Here we have 12 crystals of space group R3m. We want one whose effective hole mass is 0.12 mₑ, give or take 0.02 mₑ. The runs use r2SCAN in the unnamed plane-wave code, one candidate at a time. We already have the band gap for all candidates from earlier calculations. They are listed below.

```
candidate	band gap (eV)
Mg2Cd2HgTe5	0.9
AlGa3Sb3P	0.4
YSc2In2N5	1.6
Zn5Cd2Te7	1.4
TiSnPb2O6	2.9
AlGa3InAs5	0.5
Cd5Se4S	1.1
Al4HgAs4Se	1.5
Cd2Pb2TeS3	1.0
Be4CdSe2S3	2.6
Al2AsP	1.7
CdSnPb2Se4	0.5
```

Earlier results hold a useful hint for crystals of space group R3m. Those with a larger band gap tend to have a larger effective hole mass. So the band gap guides the search.

We begin with Cd2Pb2TeS3 and obtain 0.38 mₑ. The result is too high. A crystal with a smaller band gap should help. We choose AlGa3Sb3P, at 0.4 eV, and get 0.13 mₑ. It is within the tolerance, so the search ends with this crystal.